This section determines the biaxial strain in its plane at which the ionisation energy of Sc2TeSe2 (single layer) equals 5.552 eV to within 0.010 eV, using PBE+SOC calculations in the unnamed code. The available runs are restricted to 0, +1.2, +2.4 and +3.6 %, and no intermediate settings can be computed.

The initial run is made at +3.6 % and yields 5.618 eV. The search began at an extreme of the available settings. The value obtained there was too high, which leaves only settings on one side. Of these, +1.2 % is taken next and gives 5.482 eV.

A straight line through the last two runs reaches the target at about +2.4 %. The nearest available setting, +2.4 %, gives 5.555 eV. Since this is within the tolerance, the search terminates here, having required three runs.